**Dependence of the volume per atom of LaPb3 (Cu3Au type) on biaxial strain in the (001) plane**

Calculations with the unnamed code at the r2SCAN level are used to find the biaxial strain in the (001) plane at which LaPb3 (Cu3Au type) has a volume per atom of 30.48 Å³ ± 0.04 Å³. Calculations are available only at -2, -1, 0, +1 and +2 %.

Run 1: -1 %, result 30.15 Å³.

+1 % is chosen next. The value so far is too low, and stretching a crystal usually gives it more volume. The run with +1 % gives 30.49 Å³. With 30.49 Å³ at +1 %, the target of 30.48 Å³ is met after two runs.